Here is our question. At which pressure does the mean nearest-neighbour distance of SrTiAl2O6 (R32) reach 1.892 Å, within 0.001 Å? We answer it with SevenNet-0+D3(BJ) calculations in SevenNet. Keep in mind that only a few settings are available. They are 0, 2.5, 5 and 7.5 GPa.

First we try 0 GPa. We obtain 1.904 Å. The current value is too high. Here the physics helps, since pressure usually brings the atoms closer together. The next setting is therefore 2.5 GPa. It gives 1.900 Å. Let us use a straight line through the last two results. It suggests about 7.5 GPa. The closest setting we can run is 7.5 GPa. The result there is 1.892 Å. This is within the tolerance. So the search stops here.